Finding the biaxial strain in the (001) plane that gives MnCuO2 (P-1) a chosen density

I want to find the biaxial strain in the (001) plane at which MnCuO2 (P-1) has a density of 5.75 g/cm³, within 0.02 g/cm³. For this I use PBEsol in VASP. I can only run the calculation at -2, -1, 0, +1 and +2 %, so I will restrict the search to these settings.

The first run, at 0 %, gives 5.60 g/cm³. Since the value is too low and stretching a crystal usually lowers its density, I shift to -2 %. The result there is 5.76 g/cm³.

The result lies within the tolerance of the target, so I am done after two runs. Interpolated between the runs, the setting for exactly 5.75 g/cm³ comes to about -1.88 %.